Control of the volume per atom of BaNi2As2 (I4/mmm) by the strain along [001] under uniaxial stress

Which strain along [001] under uniaxial stress gives BaNi2As2 (I4/mmm) a volume per atom of 20.299 Å³, within 0.010 Å³? Runs with MACE-MPA-0 in MACE settle the question. Calculations are available only at the following settings: -2, -1, 0, +1 and +2 %.

The first run, at +1 %, gives 20.270 Å³. It is known that stretching a crystal usually gives it more volume. As the value is too low, the search moves to +2 % and obtains 20.343 Å³. Neither +1 % nor +2 % gives a result within the tolerance, although the target of 20.299 Å³ lies between their results and no setting exists between them. The closer of the two is +1 %, with 20.270 Å³. Linear interpolation puts the target near +1.4 %.